## Films that contain tungsten: selection by density of states near the Fermi level

Which of 12 films that contain tungsten has a density of states near the Fermi level of 0.820 states/eV per atom within 0.020 states/eV per atom? Candidates calculated in turn with PBE using VASP. Candidates with their mean nearest-neighbour distance, as calculated before:

```
candidate     crystal structure                    film  mean nearest-neighbour distance (Å)
W4Mo(110)                  C2/m                   8.5 Å                               2.6177
TiWO4(100)                 Cmmm                  13.4 Å                               1.9278
Ta2WMo2(010)                 Cm                   6.8 Å                               2.7052
Nb2WMo2(100)                  –  13 Å, W at the surface                               2.6559
WMoSi4(010)              P2_1/m                   9.1 Å                               2.5399
HfWO4(100)                 Cmmm                  10.2 Å                               1.9779
HfW(100)                   Cmmm                   8.3 Å                               2.7430
Nb2WCN2(010)               Amm2                  13.3 Å                               2.1777
W3Mo(0001)                 R-3m                   3.7 Å                               2.4768
VWCN(11-20)                 R3m                   4.6 Å                               1.9981
VW3Si8(010)                Immm                  11.8 Å                               2.5517
HfWTe8(100)                P422                   6.6 Å                               2.8485
```

Guide for the search: in earlier results for films that contain tungsten, density of states near the Fermi level mostly rises with mean nearest-neighbour distance, a larger mean nearest-neighbour distance going with a higher density of states near the Fermi level.

Began with Ta2WMo2(010), which gives 0.977 states/eV per atom. Above target. The next candidate, WMoSi4(010), has a smaller mean nearest-neighbour distance of 2.5399 Å and returns 0.489 states/eV per atom. Linear estimate puts the mean nearest-neighbour distance at about 2.6520 Å, so Nb2WMo2(100) (2.6559 Å) is next. It gives 0.814 states/eV per atom. That meets the target of 0.820 states/eV per atom, so this crystal is the one looked for. Stopped after three runs.